**Search among crystals of space group P-43m for a given band gap**

Target: a band gap of 1.695 eV within 0.100 eV, among 9 crystals of space group P-43m. Each candidate is calculated in turn with revPBE in GPAW. Geometries come from a relaxation with PBE.

Each candidate with its mean atomic mass, known beforehand:

\begin{tabular}{lr}
\hline
candidate & mean atomic mass (u) \\
\hline
B4P3N & 19 \\
Mg3ZnTe4 & 81 \\
SiC7 & 14 \\
Zn3Hg3P4 & 92 \\
GaCuSi & 54 \\
GeC7 & 20 \\
SnC7 & 25 \\
MgZn3Te4 & 91 \\
Mg3Zn3P4 & 39 \\
\hline
\end{tabular}

In earlier results for crystals of space group P-43m, mean atomic masses and band gaps mostly move in opposite directions: a higher mean atomic mass usually means a smaller band gap. This guides the choice.

1. For GaCuSi, the first candidate, band gap is 0.000 eV.
2. Since the target is undershot, the next candidate is SiC7, whose mean atomic mass is lower at 14 u, and it returns 2.737 eV.
3. Linear estimate for mean atomic mass: about 29 u. Next SnC7, the nearest remaining at 25 u: 1.490 eV.
4. The last two results, joined linearly, point to a mean atomic mass of about 23 u. Of those left, GeC7 is closest (20 u). Result 2.475 eV.

Search ended without a match after four runs. The results so far and the search rule place the wanted mean atomic mass between 20 u and 25 u, but no untried candidate falls in that range. Closest result: SnC7, with 1.490 eV.